Goal: a minimum direct gap of 10.07 eV, within 0.20 eV, among 11 crystals of two elements. The minimum direct gap comes from DD-r2SCANH calculations in VASP, one candidate at a time. Structural relaxation was done beforehand with HSE06. Each candidate's mean atomic mass is already available and appears in the table below.

```
candidate        mean atomic mass (u)
ZrO2 (Pbcn)                      41.1
ZnTe (P6_422)                    96.5
CdSe (wurtzite)                  95.7
GeSe2 (I-42d)                    76.9
Al2O3 (R-3c)                     20.4
ZnO (wurtzite)                   40.7
ZnTe (wurtzite)                  96.5
TeO2 (P4_12_12)                  53.2
CdS (P4_2/mnm)                   72.2
ZnS (wurtzite)                   48.7
Ge3N4 (P6_3/m)                   39.1
```

For crystals of two elements, those whose mean atomic mass is higher have mostly had a minimum direct gap that is smaller, according to earlier results. That guides which candidate comes next. The first candidate is GeSe2, and its minimum direct gap comes out as 3.14 eV. Since the value is too low, a lower mean atomic mass is needed. Ge3N4 has 39.1 u and gives 4.39 eV. That is too low, so the next candidate should have a lower mean atomic mass: Al2O3, with 20.4 u. It gives 10.03 eV. So this is the crystal that fits the target of 10.07 eV. The search ends after three runs.